## Finding the biaxial strain in the (100) plane that gives Na4Tl3Cd (P-4m2) a desired volume per atom

At which biaxial strain in the (100) plane does the volume per atom of Na4Tl3Cd (P-4m2) come to 26.09 Å³, within a tolerance of 0.06 Å³? To answer this, a series of PBE calculations was run in VASP. Calculations are available only at -3, -2, -1 and 0 %, so the answer can be given only in terms of these settings.

A first calculation at 0 % gives a value of 27.24 Å³.

It is established that stretching a crystal usually gives it more volume. As the value found up to this point is too high, the search continued at −1 %, where the calculation gave 26.84 Å³.

A linear estimate from the two latest runs gives about −2.9 % for the target, and the nearest available setting, −3 %, produces 26.05 Å³.

Since this agrees with the target of 26.09 Å³ within the tolerance, no further runs are needed.